Here we search 10 crystals of two elements for a bulk modulus of 35 GPa, to within 3 GPa. Each candidate is calculated in turn with r2SCAN+D3(BJ), using the unnamed plane-wave code.

For every candidate, earlier calculations provide the volume per atom, listed below.

```
candidate  structure  volume per atom (Å³)
ThS3          P2_1/m                 25.59
ThSe3         P2_1/m                 29.10
NbS2            Cmcm                 19.60
CuI2        P4_2/nmc                 32.01
NiO2          P6_3mc                  9.75
HgI2        P4_2/nmc                 40.89
SiSe2      CdI2 type                 21.50
MgI2        P4_2/nmc                 40.17
Cu3Sn           Pmmn                 13.70
TaSe2       P6_3/mmc                 22.26
```

Earlier results for crystals of two elements show that those with a larger volume per atom mostly have a lower bulk modulus, which helps guide the choice.

1. For the first candidate, NiO2, the calculated bulk modulus is 80 GPa.
2. Too high, so the next pick has a larger volume per atom. That is TaSe2, at 22.26 Å³, and it comes out at 49 GPa.
3. Using a linear estimate, a volume per atom of about 27.91 Å³ should hit the target. The best match left is ThSe3, with 29.10 Å³, and its result is 31 GPa.
4. By a straight line through the two latest points, the target corresponds to a volume per atom of about 27.58 Å³. We pick ThS3, at 25.59 Å³, and get 35 GPa.

That is a match, which ends the search after four runs.